## Finding the pressure at which Sr3BiAs (Pm-3m) reaches a target density

Calculations with PBE in GPAW 26.7.0 are used to locate the pressure at which Sr3BiAs (Pm-3m) has a density of 5.049 g/cm³, within 0.030 g/cm³. Calculations are available only at 0, 1.5, 3 and 4.5 GPa.

Beginning at 0 GPa, the calculation returns 4.462 g/cm³. So far the value is too low. It is known that pressure raises the density. The next run accordingly used 3 GPa and obtained 4.872 g/cm³. A straight line through the previous two results crosses the target at about 4.3 GPa. Taking the nearest available setting, 4.5 GPa, yields 5.045 g/cm³. This satisfies the tolerance around the target 5.049 g/cm³, and the search concludes after three runs.